## Which of the crystals of space group I4/mmm has the wanted Fermi velocity

Let us find, among 10 crystals of space group I4/mmm, one whose Fermi velocity is 13.3 ×10⁵ m/s within 0.4 ×10⁵ m/s. We calculate the candidates one by one with r2SCAN+rVV10 in the unnamed code. The table below lists the mean nearest-neighbour distance of each candidate, known from earlier calculations.

| candidate | mean nearest-neighbour distance (Å) |
|---|---|
| Cr2Al | 2.44 |
| InNi3 | 2.57 |
| CuPt3 | 2.72 |
| TiAl2Ir | 2.66 |
| NbSi2 | 2.68 |
| Ni3Sn | 2.57 |
| Pd3Sn | 2.79 |
| PdBi2 | 2.96 |
| TiAl2Co | 2.61 |
| InCuAu2 | 2.83 |

Among crystals of space group I4/mmm, a larger mean nearest-neighbour distance has mostly gone with a higher Fermi velocity in earlier results, which tells us where to look.

Starting with InNi3, we get 1.9 ×10⁵ m/s. Since the result is too low, InCuAu2 comes next. Its mean nearest-neighbour distance of 2.83 Å is larger. The calculation gives 14.1 ×10⁵ m/s. From the last two results, a straight line points to a mean nearest-neighbour distance of about 2.81 Å. Among those left, Pd3Sn is closest with 2.79 Å. The calculation gives 8.6 ×10⁵ m/s. The search ends without finding a suitable crystal. By our rule and the values computed so far, the mean nearest-neighbour distance should lie between 2.79 Å and 2.83 Å, yet none of the remaining candidates falls there. The closest result was for InCuAu2, which gave 14.1 ×10⁵ m/s.